To find at which strain along [010] under uniaxial stress the volume per atom of Al4SbAsP2 (Pmm2) comes to 23.42 Å³, within 0.02 Å³, we ran calculations with SevenNet-l3i5 in SevenNet. The available settings are limited to -2, -1, 0, +1 and +2 %, and no runs are possible between or beyond them.

At +2 %, the first calculation gives 23.84 Å³. So far the result is too high. It is known that stretching a crystal usually gives it more volume, and this points to 0 % as the next setting. That run gives 23.63 Å³.

The straight line through the last two points crosses the target at about -2.0 %. Running at -2 %, the closest available setting, gives 23.41 Å³. This is within the tolerance, so the search ends here after three runs.